**Search for the strain along [1-100] under uniaxial stress at which B (R-3m) reaches a set maximum zone-centre phonon frequency without LO shift**

Aim: the strain along [1-100] under uniaxial stress that brings the maximum zone-centre phonon frequency without LO shift of B (R-3m) to 1177.94 cm⁻¹, within 0.50 cm⁻¹. Method: PBEsol in GPAW 26.7.0. The set of settings I can compute is fixed to -0.75, 0, +0.75 and +1.5 %, and no other setting can be checked.

At 0 %, the first calculation yields 1185.28 cm⁻¹.

Too high so far. Since a single point does not tell me the direction, I run at +0.75 % as well and obtain 1181.76 cm⁻¹.

From a straight line through the last two results, I expect the target near +1.56 %. At +1.5 %, the nearest setting I can use, the result is 1178.16 cm⁻¹.

With this the target is met, and I close the search after three runs.

The table below lists all runs described above, in the order in which I made them.

| strain (%) | max. phonon at Γ, no LO shift (cm⁻¹) |
|---|---|
| 0 | 1185.28 |
| 0.75 | 1181.76 |
| 1.5 | 1178.16 |